Goal of this workflow: a density of 15.35 g/cm³ (within 0.03 g/cm³) for WC (WC type), reached by adjusting the biaxial strain in the (0001) plane. Each run is an r2SCAN calculation in GPAW. The set of settings that can be run is fixed to -1, -0.5, 0, +0.5 and +1 %.

At +0.5 %, the first calculation comes out at 15.49 g/cm³. The result so far is too high. Since stretching a crystal usually lowers its density, the next run moves to +1 %, which gives 15.36 g/cm³. This is within the tolerance of the target, so the search stops here.